The task is to find the pressure at which Cu3Ag3SnSb (Pmm2) has a lattice parameter c of 5.009 Å, to within 0.020 Å. The answer is sought through PET-OMat-S calculations in UPET. Results can be obtained at 0, 4, 8 and 16 GPa and at no other setting.

The first calculation, at 0 GPa, yields 5.200 Å.

Given that pressure usually shortens the lattice parameters, a value that is too high points towards 8 GPa. The run at that setting gives 5.010 Å. That result lies within the tolerance, and the search is complete.